Which of 10 crystals that contain cadmium has an effective hole mass of 0.374 mₑ, within 0.050 mₑ? We calculate the effective hole mass with PBE in VASP 6.6.1, one candidate at a time. All calculations start from crystal structures relaxed with PBEsol. For each candidate, the band gap is already known from earlier calculations. The values are collected in the following table.

\begin{tabular}{lrr}
\hline
candidate & structure & band gap (eV) \\
\hline
Zn2Cd2SeS3 & P3m1 & 0.90 \\
Zn3Cd3Te2Se3S & Cm & 0.96 \\
CdHgW2O8 & P2 & 2.34 \\
Mg2Zn2CdS5 & R3m & 1.84 \\
CdHgSn2Te4 & Cm & 0.43 \\
MgZnCdO3 & P3m1 & 0.57 \\
ZnCdC2O6 & R32 & 3.27 \\
Zn3Cd3SeS5 & Cm & 1.37 \\
MgZnCdTe3 & P6\_3mc & 1.05 \\
MgTiCdSnO6 & R3 & 2.64 \\
\hline
\end{tabular}

When choosing among crystals that contain cadmium, it helps that a larger band gap has mostly gone with a larger effective hole mass in earlier results for such crystals. We let this guide the search.

1. First up is MgZnCdTe3. Its effective hole mass is 0.277 mₑ.
2. Too low. The next candidate should have a larger band gap, so we pick Mg2Zn2CdS5, with 1.84 eV, and get 0.586 mₑ.
3. Joining the last two results with a straight line points to a band gap of about 1.30 eV. Among the remaining crystals, Zn3Cd3SeS5 is closest with 1.37 eV. It yields 0.352 mₑ.

This crystal matches the target of 0.374 mₑ, so the search ends after three runs.